**Search for a given band gap among crystals that contain sulfur**

Which of 12 crystals that contain sulfur has a band gap of 3.83 eV, within a tolerance of 0.10 eV? To answer this, the band gap is computed for each candidate in turn with r2SCAN+D3(BJ) in GPAW 26.7.0. The atomic positions and cell shapes were taken from earlier relaxations carried out with r2SCAN.

The mean atomic mass of each candidate is already known and is listed in the following table.

\begin{tabular}{lrr}
\hline
candidate & structure & mean atomic mass (u) \\
\hline
GaAgHg2Se2S2 & Fmm2 & 100.10 \\
GaAgHg2S4 & I-42m & 88.38 \\
CsRbCu2S4 & Amm2 & 59.21 \\
GeS2O6 & P2\_1/c & 25.86 \\
GeSnSeS3 & Ima2 & 61.08 \\
Al2TeSeS & Cc & 58.52 \\
NaAgGeS3 & P2\_1 & 49.95 \\
CsRbCu2S4 & C2/m & 59.21 \\
NaSbS2 & C2/c & 52.22 \\
LiAgGeS3 & P2\_1 & 47.27 \\
RbCuS2 & Cmcm & 53.28 \\
SiGeS4O12 & P-1 & 23.39 \\
\hline
\end{tabular}

Earlier results for crystals that contain sulfur show that those with a higher mean atomic mass mostly have a smaller band gap, and this tendency guides the choice of candidates.

The initial candidate, Al2TeSeS, gives a value of 3.03 eV.

Because this value is below the target, the next calculation concerns LiAgGeS3, whose mean atomic mass is lower, at 47.27 u. It returns 2.05 eV.

The calculation for LiAgGeS3 departs from the target rather than approaching it. This indicates that other factors besides the mean atomic mass play a part. The search goes on. As the result is too low, SiGeS4O12 is chosen next, its mean atomic mass of 23.39 u being lower. It produces 4.59 eV.

According to a straight line through the two most recent results, the target corresponds to a mean atomic mass of about 30.54 u. The candidate closest to this value is GeS2O6, with 25.86 u, and it produces 3.83 eV.

With this value the search is complete, as this crystal meets the requirement.